One candidate at a time, the band gap of 16 crystals that contain cadmium is calculated with LDA in GPAW 26.7.0 until one comes to 1.93 eV within 0.10 eV. Before the calculations, the structures were relaxed using PBEsol. Listed below is the mean atomic mass of each candidate, known beforehand.

| candidate | mean atomic mass (u) |
|---|---|
| KLiCdTe2 (I-4m2) | 82.73 |
| Cd5PbSe4S2 (Cm) | 95.77 |
| NbCd2 (Fddd) | 105.91 |
| SrCd2S3 (Cmmm) | 68.10 |
| ZnCdC4S4N4 (I-4) | 29.29 |
| Cd2HgTe2Se (P3m1) | 126.60 |
| CdAu3Pb (P3m1) | 182.10 |
| ZnGa4CdO8 (F-43m) | 41.76 |
| Mg2Cd2SeS3 (Amm2) | 56.07 |
| Cd6Te2SeS3 (P3m1) | 92.07 |
| CdO (rock salt) | 64.20 |
| Na6CdBr8 (Fm-3m) | 59.31 |
| MnCdS2 (Cm) | 57.87 |
| Mg3CdTe4 (Cm) | 86.97 |
| Al2Cd (Immm) | 55.46 |
| Mg3CdSeS3 (P3m1) | 45.06 |

Earlier results suggest that, within crystals that contain cadmium, the band gap is mostly smaller where the mean atomic mass is higher. This informs the next choice.

A first calculation, for Cd2HgTe2Se, gives 0.00 eV.

Below target. Next is CdO, whose mean atomic mass is lower, at 64.20 u. It returns 0.00 eV.

The last result is too low, so a crystal with a lower mean atomic mass comes next: ZnCdC4S4N4, at 29.29 u. It gives 3.37 eV.

By a linear estimate, the target corresponds to a mean atomic mass of about 44.21 u. Of the remaining candidates, Mg3CdSeS3 is closest at 45.06 u. Its result is 1.93 eV.

The result is close enough to the target, and the search among crystals stops here.